# A search of crystals of space group I-42d for a chosen minimum direct gap

A minimum direct gap of 3.092 eV, within 0.100 eV, is sought among 13 crystals of space group I-42d. The minimum direct gap of each candidate is obtained separately from an HSE06@PBE calculation in GPAW. Structural relaxation was done separately, with PBEsol, prior to the calculations reported here.

The mean atomic mass of every candidate is already known and is listed below.

| candidate | mean atomic mass (u) |
|---|---|
| MgCN2 | 16.1 |
| ZnSiAs2 | 60.8 |
| MgZnO2 | 30.4 |
| CsInS2 | 78.0 |
| NaPN2 | 20.5 |
| SiS2 | 30.7 |
| AlAgS2 | 49.7 |
| Zn2GeO4 | 38.2 |
| Zn2SnO4 | 44.8 |
| SnS2 | 60.9 |
| MgCdSe2 | 73.7 |
| MgSnN2 | 42.8 |
| YGaN2 | 46.7 |

For crystals of space group I-42d, earlier calculations indicate that where the mean atomic mass is higher, the minimum direct gap is mostly smaller. This trend steers the search.

The search opens with MgCdSe2, for which the result is 2.444 eV. To bring the result up, a crystal with a lower mean atomic mass is needed, and SnS2, with a mean atomic mass of 60.9 u, gives 2.784 eV. A straight line through the last two results puts the target at a mean atomic mass of about 49.3 u. Of the candidates left, AlAgS2 comes nearest, at 49.7 u, and gives 3.113 eV. This meets the target of 3.092 eV within the tolerance, so this crystal is the match, after three runs.